**Determination of the biaxial strain in the (0001) plane that gives NaInO2 (R-3m) a prescribed electronic permittivity**

The aim is to establish the biaxial strain in the (0001) plane for which the electronic permittivity of NaInO2 (R-3m) lies within 0.01 of 4.09. To this end, runs at several settings were made with PBE in VASP. Calculations can be performed only at the following settings: 0, +0.8, +1.6 and +2.4 %.

Starting at 0 %, one obtains 3.94. The search began at a setting at the edge of the range, where the value proved too low. This leaves settings on a single side, of which +1.6 % comes next. Its result is 4.04. Drawing a straight line through the two most recent results, one expects the target at roughly +2.40 %. At +2.4 %, the nearest setting to this, the value is 4.09. The deviation from the target is within the tolerance, and the search ends here.